Reaching a chosen lattice parameter a in NiCuSb2 (P-3m1) by adjusting the share of Ni replaced by Al

Using UPET at the PET-MAD-S 1.6 level, we search for the share of Ni replaced by Al that brings the lattice parameter a of NiCuSb2 (P-3m1) to 4.1041 Å within 0.0030 Å. Within this study, simulations are restricted to 0, 11.11, 16.67 and 25 %.

At 16.67 %, the initial calculation yields 4.1113 Å.

This is too high, and one run does not indicate the direction, so a second run at 11.11 % follows. It gives 4.0943 Å. Since neither 11.11 % nor 16.67 % gives a result within the tolerance, no setting is found, even though these neighbours bracket the target of 4.1041 Å. The closest is 16.67 %, at 4.1113 Å. By linear interpolation, the target corresponds to about 14.3 %.